# Finding the biaxial strain in the (0001) plane that gives Al3P2N (P3m1) a target minimum optical phonon frequency

Question: at which biaxial strain in the (0001) plane does the minimum optical phonon frequency of Al3P2N (P3m1) reach 87 cm⁻¹, within 1 cm⁻¹? Calculations with PBE in VASP 6.6.1 answer it. The only available settings are -3, -1.5, 0, +1.5 and +3 %.

A first run at 0 % yields 93 cm⁻¹.

Too high. One run gives no direction, so the second is at +3 %, giving 97 cm⁻¹.

A straight line through the last two runs reaches the target at about -4.5 %. The nearest available setting, -3 %, gives 88 cm⁻¹.

With this result inside the tolerance, the search is complete.